**Finding the right share of As replaced by P for the band gap of AlGaIn2As4 (Cm)**

To find the share of As replaced by P at which AlGaIn2As4 (Cm) has a band gap of 0.309 eV (within 0.050 eV), I did a series of PBEsol+D3 runs with SIESTA 5.4.2. The structures had already been relaxed with PBEsol before any of these calculations. Bear in mind that the only settings available for runs are 0, 25, 75 and 100 %.

The first run, at 25 %, gave 0.576 eV. That is above the target. To see which way the value moves, a second run was needed, and at 100 % it gave 1.304 eV. The result got worse rather than better, so I tried the opposite direction with a run at 0 %, which gave 0.320 eV. That falls within the tolerance, so no further runs were needed.